This memo describes a search for the biaxial strain in the (10-10) plane at which LiTaO3 (R3c) has a strain normal to the plane of −0.49 %, within 0.09 %. Each run is a calculation with r2SCAN in the unnamed plane-wave code. The available settings are limited to -1.6, -0.8, +0.8 and +1.6 %, and no runs are possible between or beyond them.

A first run at −1.6 % gives 0.99 %.
The value so far is too high. Since a crystal that is stretched in a plane usually gets thinner across it, the next run moves to +0.8 %, which gives −0.44 %.
That result is close enough to −0.49 %, and the search stops.